Our task is to find, among 10 point defects in crystals that contain molybdenum, a crystal with a change in volume per atom of -0.503 %, within 0.100 %. Each candidate is calculated in turn with PET-OMat-S+D3(BJ), using UPET 0.3.1.

Earlier calculations provide the distance to the site's neighbours for each of the candidates, and we collect these values in the table that follows.

```json
[
  {"candidate": "WMoTe2Se2", "crystal structure": "P-6m2", "defect": "25% Bi, +1.2% biaxial strain in the (0001) plane", "mean distance to neighbours (Å)": 2.9145},
  {"candidate": "WMo3Se4S4", "crystal structure": "Cm", "defect": "8.33% V", "mean distance to neighbours (Å)": 2.3938},
  {"candidate": "Mo4TeSeS6", "crystal structure": "Pm", "defect": "Br-doped, cell of 24 atoms", "mean distance to neighbours (Å)": 2.6089},
  {"candidate": "W3MoSe8", "crystal structure": "Pmm2", "defect": "As-doped, cell of 24 atoms", "mean distance to neighbours (Å)": 2.5649},
  {"candidate": "WMo3Se5S3", "crystal structure": "P3m1", "defect": "As-doped, cell of 36 atoms", "mean distance to neighbours (Å)": 2.5635},
  {"candidate": "Mo2Se3S", "crystal structure": "P3m1", "defect": "W-doped, cell of 24 atoms", "mean distance to neighbours (Å)": 2.5231},
  {"candidate": "WMoSe3S", "crystal structure": "P3m1", "defect": "V-doped, cell of 24 atoms", "mean distance to neighbours (Å)": 2.4227},
  {"candidate": "W2Mo2TeS7", "crystal structure": "P3m1", "defect": "Sb-doped, cell of 36 atoms", "mean distance to neighbours (Å)": 2.6033},
  {"candidate": "WMo3S8", "crystal structure": "Imm2", "defect": "Cr-doped, cell of 24 atoms", "mean distance to neighbours (Å)": 2.3137},
  {"candidate": "W3MoSe3S5", "crystal structure": "Cm", "defect": "Bi-doped, cell of 24 atoms", "mean distance to neighbours (Å)": 2.8418}
]
```

For point defects in crystals that contain molybdenum, earlier results suggest that the distance to the site's neighbours and the change in volume per atom tend to rise together: a larger distance to the site's neighbours mostly comes with a larger change in volume per atom. This helps us choose among the candidates.

We start with WMoTe2Se2 with 25% Bi, whose change in volume per atom comes out as 1.678 %. As the last result is too high, we pick Br-doped Mo4TeSeS6, whose distance to the site's neighbours of 2.6089 Å is smaller, and find 1.246 %. Since the result is too high, WMo3Se4S4 with 8.33% V comes next. Its distance to the site's neighbours of 2.3938 Å is smaller. The calculation gives -0.371 %. This is too high, so a crystal with a smaller distance to the site's neighbours is chosen next: Cr-doped WMo3S8, with a distance to the site's neighbours of 2.3137 Å. It gives -1.308 %. So the search comes to an end without finding the crystal. If the guiding rule holds, its distance to the site's neighbours ought to lie between 2.3137 Å and 2.3938 Å, and the results gathered so far agree with that, but no candidate we have not yet tried has a distance to the site's neighbours in this range. The closest value we obtained was -0.371 %, for WMo3Se4S4 with 8.33% V.